YB2 (P6/mmm): setting the lattice parameter a by pressure

At what pressure does the lattice parameter a of YB2 (P6/mmm) reach 3.204 Å, within 0.003 Å? Calculations with PBEsol in the unnamed code answer this. We may pick from 0, 3, 6 and 12 GPa. No other setting can be run.

We start at 0 GPa. The result is 3.275 Å.

Here the result is too high. It is known that pressure usually shortens the lattice parameters. Following this, we try 6 GPa. It yields 3.239 Å.

Next comes a linear estimate. The last two runs point to about 11.8 GPa. At 12 GPa, the closest setting, the result is 3.206 Å.

The result matches 3.204 Å within the tolerance. We stop here.